### Target mean nearest-neighbour distance for AlN (zinc blende): search over thickness of a film with (110) faces

The thickness of a film with (110) faces is sought at which AlN (zinc blende) has a mean nearest-neighbour distance of 1.874 Å, to within 0.002 Å. The mean nearest-neighbour distance is calculated with PET-OMat-S using UPET. Runs can be performed at 4.6, 9.2, 13.8 and 18.5 Å, and at no other setting.

The first run, at 18.5 Å, gives 1.881 Å. The first run used the extreme setting at one end of the available range, and its value was already too high. Only settings on one side of it could therefore bring the value down, and the next run used 9.2 Å, which gave 1.857 Å. Since the results at 9.2 Å and 18.5 Å bracket the target, a run is made at 13.8 Å, which lies between them. It gives 1.873 Å. The result agrees with the target of 1.874 Å within the tolerance, so no further runs were made.